**Looking through crystals of space group Pmmm for the right maximum zone-centre phonon frequency without LO shift**

Among 14 crystals of space group Pmmm, I'm looking for one whose maximum zone-centre phonon frequency without LO shift comes to 130 cm⁻¹, within 10 cm⁻¹. Method: PBE in CP2K 2026.2, one candidate per run.

From earlier calculations, the bulk modulus of each candidate is already known:

| candidate | bulk modulus (GPa) |
|---|---|
| Cs2Ge2I3Br3 | 19.9 |
| TiVSi2 | 150.2 |
| Ti2NbVSi4 | 148.1 |
| Cs2Pb2I3Br3 | 16.3 |
| Ti3NbSi2Ge2 | 129.3 |
| CsGeI2Cl | 18.2 |
| AlCoCu | 123.1 |
| TiAlCoPt | 185.7 |
| CsPbI2Cl | 15.2 |
| TaVSi2 | 176.0 |
| HfVSi2 | 140.4 |
| SnPb3Se2S2 | 50.2 |
| AlCuIr | 144.7 |
| VMoSi2 | 187.3 |

Earlier results for crystals of space group Pmmm show that those with a higher bulk modulus mostly have a higher maximum zone-centre phonon frequency without LO shift as well. That guides which candidate to try.

1. Starting with AlCuIr, the calculated maximum zone-centre phonon frequency without LO shift is 396 cm⁻¹.
2. That's too high, so next is a crystal with a lower bulk modulus: CsPbI2Cl, at 15.2 GPa. It gives 91 cm⁻¹.
3. The last two results, joined by a straight line, point to a bulk modulus of about 31.8 GPa. Among the candidates left, Cs2Ge2I3Br3 is nearest, with 19.9 GPa, and gives 121 cm⁻¹.

Done. Cs2Ge2I3Br3 comes out at 121 cm⁻¹, within range of 130 cm⁻¹. That took three runs.